# Searching crystals of four elements for a target mean nearest-neighbour distance

The task is to find which of 15 crystals of four elements has a mean nearest-neighbour distance of 2.67 Å, within 0.03 Å. The mean nearest-neighbour distance is calculated for one candidate at a time, with rev-vdW-DF2 in VASP.

The mean atomic mass of every candidate is already known. It is listed below.

```
candidate   structure  mean atomic mass (u)
AlGe2BiS5        P3m1                 60.17
TaMoSeS3         P3m1                 75.34
ReWTeS3          P3m1                 98.97
Sn4TeSeS2        Pmm2                 93.19
Ti2NbSe4S2       P3m1                 63.18
V2GeSnC2         P3m1                 52.87
HfW2MoSe8          P1                106.16
VPtTe2S2         P2/m                 94.22
GePbCO           P3m1                 76.96
Hf2W2Te7Se       P3m1                141.40
ZnSnTeSe          R3m                 97.67
GaB7As4N4        Pmm2                 31.32
NbW3Se4S4          Cm                 90.71
Bi2BrClO2        P4mm                 94.22
La4SnPb3O4       I4mm                113.33
```

The candidates are crystals of four elements. For such crystals of four elements, earlier results link a higher mean atomic mass with a larger mean nearest-neighbour distance in most cases. The choice relies on this link.

The opening candidate is GePbCO, with a result of 2.06 Å. The result is below the target. So a crystal with a higher mean atomic mass comes next: Hf2W2Te7Se, at 141.40 u. It yields 2.79 Å. That is too high. The next candidate has a lower mean atomic mass. It is La4SnPb3O4, with a mean atomic mass of 113.33 u. It gives 2.66 Å. This is the crystal sought. The search is complete.